We look for a crystal with a minimum direct gap of 4.309 eV, give or take 0.100 eV, among 12 crystals of four elements. The calculations use PBE0 in VASP 6.6.1 and are done for one candidate at a time. The structures were not relaxed with the same method: that step was done earlier with PBEsol.

The table below lists the candidates with their mean atomic mass, which is already known.

| candidate | structure | mean atomic mass (u) |
|---|---|---|
| Sc2AlInO6 | R3 | 33 |
| Mg2TiGeO6 | R3 | 27 |
| LiBePS4 | I-4 | 25 |
| Ca3Ti2SnO9 | P4/mmm | 32 |
| BaZrGe2O7 | Imma | 44 |
| ZrTiGe2O6 | I4mm | 38 |
| ZrTiPb2O6 | Amm2 | 65 |
| Nb2SnPb3O9 | P-3m1 | 71 |
| KLaTi2O6 | Pmm2 | 37 |
| Mg4TeSeS2 | P3m1 | 46 |
| Cs2AgBiCl6 | Fm-3m | 80 |
| Mg2SiSnP4 | I-4 | 40 |

Among crystals of four elements, a higher mean atomic mass mostly goes with a smaller minimum direct gap, according to earlier results. This helps us choose the next candidate.

We start with Mg4TeSeS2. The calculation gives 3.001 eV. The result is below the target. The next candidate should have a lower mean atomic mass, so we take Mg2TiGeO6 (27 u) and obtain 5.831 eV. The linear estimate from the last two results is a mean atomic mass of about 37 u. We take KLaTi2O6, whose mean atomic mass of 37 u is nearest, and obtain 4.300 eV. Since this crystal meets the target, the search is finished after three runs.